What biaxial strain in the (11-20) plane puts the maximum zone-centre phonon frequency without LO shift of AlN (wurtzite) at 745.70 cm⁻¹? Within 2.00 cm⁻¹ is good enough. We try settings one by one with PBE in VASP 6.6.1. We can't pick any setting we like. We can run at -4.5, -3, -1.5 and 0 %, and only there.

We start at −1.5 %. That gives 725.33 cm⁻¹.

That's too low. One run doesn't tell us which way to go. So we try 0 % next. It gives 707.47 cm⁻¹.

The straight line through the last two results reaches the target near −3.2 %. So next is −3 %, the closest we have. That gives 740.54 cm⁻¹.

We're closer, but not there yet. Keep going, to −4.5 %. That gives 751.82 cm⁻¹.

So the search ends without a match. The target is 745.70 cm⁻¹. It sits between −4.5 % and −3 %. There is no setting between those two. The best we have is −3 %, which gives 740.54 cm⁻¹. A linear estimate puts the target at about −3.7 %.

To sum up, here are all the runs in the order we made them.

```
strain (%),"max. phonon at Γ, no LO shift (cm⁻¹)"
-1.5,725.33
0,707.47
-3,740.54
-4.5,751.82
```